**Control of band gap in MgSiN2 (Pna2_1) by thickness of a film with (010) faces**

At what thickness of a film with (010) faces does the band gap of MgSiN2 (Pna2_1) reach 3.053 eV, within 0.020 eV? Calculations with optB88-vdW in SIESTA are used to answer this. All calculations start from structures relaxed with PBE. The available settings are limited to 6.5, 9.7, 13 and 16.2 Å.

The search begins at 9.7 Å, with a result of 2.978 eV.

The result is too low. With only one point the direction is unknown, so the next run is at 16.2 Å, giving 3.107 eV.

The runs at 9.7 Å and 16.2 Å lie on either side of the target. At 13 Å, between them, the value is 3.056 eV.

This run is within the tolerance, and the search concludes after three runs.